Of 14 crystals that contain aluminium, I want the one whose minimum direct gap is 1.331 eV, within 0.200 eV. Calculations with r2SCAN in VASP 6.6.1 are done for one candidate at a time.

For each candidate, the table below lists the mean nearest-neighbour distance from earlier calculations.

| candidate | mean nearest-neighbour distance (Å) |
|---|---|
| Al5Ga3N8 (P1) | 1.90 |
| AlIn7As8 (Pmm2) | 2.59 |
| Al4Ga3As6N (R3m) | 2.34 |
| Al2CO (I-42d) | 1.92 |
| Al3InN4 (P3m1) | 1.91 |
| Al4Sb3As (P-43m) | 2.57 |
| Sc2AlGaN4 (P3m1) | 1.98 |
| CsAlC2O6 (R-3) | 1.52 |
| Al7GaAs8 (P-4m2) | 2.46 |
| Sr2NbAlO6 (P4/mmm) | 2.08 |
| Al3In2BN6 (Cm) | 1.82 |
| Li2AlGaSe4 (I-4) | 2.43 |
| La2LuAlO6 (R3) | 2.06 |
| Al3InAsP3 (Cm) | 2.39 |

Among crystals that contain aluminium, the mean nearest-neighbour distance and the minimum direct gap have mostly moved in opposite directions in earlier results: where the mean nearest-neighbour distance is larger, the minimum direct gap is usually smaller. The search uses this as a guide.

First candidate: La2LuAlO6, with a minimum direct gap of 4.715 eV. The result is above the target. I turn to a crystal with a larger mean nearest-neighbour distance, AlIn7As8 (2.59 Å), which gives 0.328 eV. The last two results, on a straight line, call for a mean nearest-neighbour distance near 2.47 Å. Al7GaAs8 comes closest with 2.46 Å and gives 1.792 eV. Above target. The next choice is Al4Sb3As, with a larger mean nearest-neighbour distance of 2.57 Å, giving 1.290 eV. So this is the crystal that fits the target of 1.331 eV. The search ends after four runs.